# Finding a crystal with a set density among crystals of space group P1

This search covers 12 crystals of space group P1. The target is a density of 4.1 g/cm³, with a tolerance of 0.1 g/cm³, and I calculate the candidates singly with r2SCAN in the unnamed code. Here is the mean atomic mass of every candidate, known in advance.

```
candidate  mean atomic mass (u)
H3F2                          8
AlN                          20
TiAl3                        32
SiC                          20
GaN                          42
HgTe                        164
C                            12
GePS4                        39
Ti3SiO8                      25
ScAl3N4                      23
TiH                          24
ZnS                          49
```

Earlier results for crystals of space group P1 indicate that the density tends to be higher when the mean atomic mass is higher, so I chose candidates with this in mind.

1. I started with Ti3SiO8. Its density comes out as 4.5 g/cm³.
2. Since the result is too high, I moved to AlN, whose mean atomic mass is lower at 20 u. The result is 3.3 g/cm³.
3. Since the result is too low, I moved to TiH, whose mean atomic mass is higher at 24 u. The result is 4.1 g/cm³.

With this result, I have found the crystal I was looking for, after three runs.